The aim is to find the number of layers at which GaInSeS (R3m) has a band gap of 0.474 eV (tolerance 0.070 eV). Calculations were run with PBE+D3(BJ) in GPAW 26.7.0. The available settings are limited to 1, 2, 3 and 4 layers.

The first run, at 3 layers, gives 0.823 eV.

Being too high, the first result leaves the direction open. A second run at 4 layers returns 0.453 eV.

That lies close enough to 0.474 eV, and the search stops after two runs.